The task is to find the biaxial strain in its plane at which the mean nearest-neighbour distance of WTeSe (single layer) reaches 2.639 Å, within 0.003 Å. This is determined by calculations with Stillinger-Weber in LAMMPS 22 Jul 2025. Settings other than 0, +1.5, +3 and +4.5 % cannot be run.

At 0 %, the calculated value is 2.597 Å. The last value is too low. Because stretching a crystal usually moves its atoms apart, the search moves to +1.5 %. The result there is 2.619 Å. A straight line through the last two points meets the target at about +2.9 %, so the next run is at +3 %, the nearest available setting. It gives 2.640 Å. The deviation from the target is within the tolerance, which ends the search.

All runs are summarised below in the order of execution.

| strain (%) | mean nearest-neighbour distance (Å) |
|---|---|
| 0 | 2.597 |
| 1.5 | 2.619 |
| 3 | 2.640 |